Which strain along [001] under uniaxial stress brings the mean nearest-neighbour distance of YIn2Cu3O6 (C2/m) to 1.922 Å, give or take 0.001 Å? The answer comes from PBEsol calculations in SIESTA. No values are stored for settings other than -1.2, 0, +1.2 and +2.4 %.

Starting at 0 % gives a value of 1.925 Å. It is known that stretching a crystal usually moves its atoms apart. With the current value too high, the next setting is −1.2 %, and it gives 1.922 Å. This is within the tolerance, so the search ends here.